Worked exercise: using PET-MAD-S 1.6 in UPET 0.3.1, determine the biaxial strain in the (0001) plane for which the volume per atom of InAlN2 (R3m) equals 13.077 Å³ to within 0.020 Å³. The calculations can be carried out only at the following settings: -1, -0.5, 0, +0.5 and +1 %.

Starting at 0 %, the result is 12.889 Å³. Our value is too low at this stage. Since stretching a crystal usually gives it more volume, the next setting to try is +0.5 %, and it gives 12.989 Å³.

A straight line through the last two runs reaches the target at about +0.94 %. The nearest available setting is +1 %, which gives 13.089 Å³. This lies within the tolerance, so we are finished after three runs.

All of the calculations discussed so far are summarised below, in the order in which they were made.

```
strain (%)  volume per atom (Å³)
0                         12.889
0.5                       12.989
1                         13.089
```